## Candidate search for a specified mean nearest-neighbour distance among crystals of space group P4/mmm that contain sulfur

Calculations with LDA in CP2K were run on one candidate at a time to find which of 10 crystals of space group P4/mmm that contain sulfur had a mean nearest-neighbour distance of 2.8477 Å, within 0.0200 Å. Each candidate is listed below with its mean atomic mass, which was known before the search.

```
candidate,mean atomic mass (u)
Pb2TeS,143.51
GeSnTeS,87.75
Na4SeS,33.83
SeS,55.52
Zn3InSe3S,72.49
Sn2TeS,99.27
Ge2TeS,76.23
TlCu4S3,69.34
LaSc2S4I,60.50
ZnPbSeS,95.90
```

Among crystals of space group P4/mmm that contain sulfur, a higher mean atomic mass had mostly gone with a larger mean nearest-neighbour distance in earlier results, and the choice was guided by this.

LaSc2S4I was calculated first and gave 2.5620 Å. Being too low, the value called for a crystal with a higher mean atomic mass. Sn2TeS, at 99.27 u, was chosen and gave 3.0021 Å. A straight line through the last two results gave about 85.67 u for the mean atomic mass at the target. The candidate left closest to this was GeSnTeS, at 87.75 u, and it gave 2.8832 Å. The last two results, joined by a straight line, suggested a mean atomic mass of about 84.31 u. The next run was therefore for Ge2TeS, at 76.23 u, and gave 2.8118 Å. Outcome of the search: no match. Following the results and the rule used to choose candidates, the mean atomic mass of the wanted crystal was expected to lie between 76.23 u and 87.75 u. No untried candidate was in that window. The closest value, 2.8832 Å, came from GeSnTeS.